We have 9 crystals of space group Fm-3m and want the one with a formation energy of −2.15 eV/atom, allowing 0.10 eV/atom. The formation energy is calculated with SCAN in VASP for one candidate at a time. We start from the mean nearest-neighbour distance of each candidate, which earlier calculations provide. The values are collected below.

| candidate | mean nearest-neighbour distance (Å) |
|---|---|
| SrCaHf2O6 | 2.2062 |
| LaTaSn2O6 | 2.2191 |
| Rb2TiCl6 | 2.6062 |
| LaMg3 | 3.2367 |
| Cu3Sn | 2.6215 |
| Ba2TiPbO6 | 2.1854 |
| Sr6BiSbN2 | 2.8186 |
| SrCaZr2O6 | 2.2343 |
| SrCaTi2O6 | 2.1002 |

We pick candidates with one trend in mind. In earlier results for crystals of space group Fm-3m, a larger mean nearest-neighbour distance mostly came with a higher formation energy. Starting with Ba2TiPbO6, we get a formation energy of −2.72 eV/atom. Since we are below the target, we move to a larger mean nearest-neighbour distance and try SrCaZr2O6, with a mean nearest-neighbour distance of 2.2343 Å. This gives −3.56 eV/atom. The result for SrCaZr2O6 is further off, although the rule of thumb said otherwise. This shows that the mean nearest-neighbour distance does not tell the whole story. We go on. Since we are below the target, we move to a larger mean nearest-neighbour distance and try Rb2TiCl6, with a mean nearest-neighbour distance of 2.6062 Å. This gives −2.12 eV/atom. This lies within the tolerance of the target, so we have found our crystal.